Which of 8 crystals of space group Cm that contain oxygen has a band gap of 1.152 eV, within 0.070 eV? We calculate the band gap for one candidate at a time, using PBE+U in SIESTA. The crystal structures were relaxed beforehand with PBEsol, a different method from the one used for these values.

The mean atomic mass is already known for every candidate. It is listed below.

```
candidate,mean atomic mass (u)
Ba3HfAl2O8,55
Ba3ZrAl2O8,49
Ta2FeBiO8,63
Mn2MoGeO7,35
Mn2MoSiO7,31
TaVCdO6,49
Ba3TiAl2O8,46
HfTi3O8,38
```

We can make use of earlier results for crystals of space group Cm that contain oxygen. In those, the mean atomic mass and the band gap mostly rise together, so a higher mean atomic mass points to a larger band gap.

The search opens with Ba3HfAl2O8, whose band gap turns out to be 2.852 eV.

The value is above the target. We therefore choose Mn2MoSiO7, which has a lower mean atomic mass of 31 u, and obtain 0.958 eV.

A straight line through the last two results puts the target at a mean atomic mass of about 33 u. Of the crystals left, Mn2MoGeO7 comes nearest, with 35 u. It gives 1.153 eV.

That value is near enough to the target, and we stop here with this crystal.